Target lattice parameter b of Si2GeN4 (Pm): search over pressure

Runs with GFN1-xTB in tblite determine at which pressure the lattice parameter b of Si2GeN4 (Pm) comes to 3.001 Å, within 0.003 Å. The available settings are limited to 0, 5, 10 and 15 GPa.

A first run at 10 GPa yields 2.958 Å. So far the result is too low, and because pressure usually shortens the lattice parameters, the search moves to 5 GPa: 2.978 Å. By a straight line through the last two runs, the target lies near -0.7 GPa. At 0 GPa, the nearest available setting, the result is 3.003 Å. This meets the target within the tolerance. The search ends after three runs.